For CdCoIrSi (P4mm), the strain along [001] under uniaxial stress is to be found at which the volume per atom comes to 13.537 Å³ ± 0.006 Å³. Each setting is calculated with PBEsol in VASP 6.6.1. Within this protocol, a run can be made at each of -1, -0.5, 0, +0.5 and +1 %, and at no setting outside this list.

We begin at -1 %, which yields 13.452 Å³. Because stretching a crystal usually gives it more volume, a result that is too low tells us which side to search next. The protocol takes 0 % and obtains 13.506 Å³.

A straight line through the last two runs reaches the target at about +0.57 %. The nearest available setting is +0.5 %, which gives 13.536 Å³. That is within the tolerance, and no further run is needed.